# Finding a suitable density among crystals that contain tungsten

The question addressed here is which of 15 crystals that contain tungsten reaches a density of 7.7 g/cm³, allowing a deviation of 0.5 g/cm³. Candidates were calculated singly with MACE-MPA-0 in MACE.

Each candidate is listed below together with its known mean atomic mass.

```
candidate	structure	mean atomic mass (u)
NbW7	Im-3m	172
WMo	Pmmm	140
ZrW2	cubic Laves	153
ZrTiW2N2	Amm2	89
V5WN6	C2/m	44
WMo2N3	Cmc2_1	70
Ti3W2Si3	P6_3/mcm	74
Ti3WO8	Cmmm	38
ReW3	Immm	184
TaWMo2	Cmm2	139
Au6Pt6W3Mo	I4mm	187
Ca2MgWO6	Fm-3m	38
Li2ZrWO6	R3	38
TaCo3Ru3W	P4mm	106
VWC	Pmn2_1	82
```

Earlier results for crystals that contain tungsten show that those with a higher mean atomic mass mostly have a higher density. This tendency guides the choice of the next candidate. The first candidate is WMo2N3, whose density comes out as 11.6 g/cm³. As the result exceeds the target, the search moves to a lower mean atomic mass. The next candidate, Ti3WO8 (38 u), yields 5.7 g/cm³. Linear estimate from the last two points: target at a mean atomic mass of about 49 u. Closest remaining candidate: V5WN6, at 44 u. Result: 7.9 g/cm³. This is the crystal that was looked for, and the search concludes after three runs.